## Setting biaxial strain in the (10-10) plane to reach a chosen strain normal to the plane in CdSe (wurtzite)

The strain normal to the plane of CdSe (wurtzite) is to be brought to -1.0 %, within 0.2 %, by adjusting the biaxial strain in the (10-10) plane. All runs use HSEsol in the unnamed code. Calculations are available only at the following settings: -2, -1, +1 and +2 %.

A first calculation is made at -2 %, with the result 2.2 %. At this stage the result is too high. It is known that a crystal that is stretched in a plane usually gets thinner across it. The search therefore moves to +1 %, where the value is -1.1 %. This meets the target within the tolerance. The search concludes after two runs. Interpolation between the calculated points gives about +0.91 % for a value of exactly -1.0 %.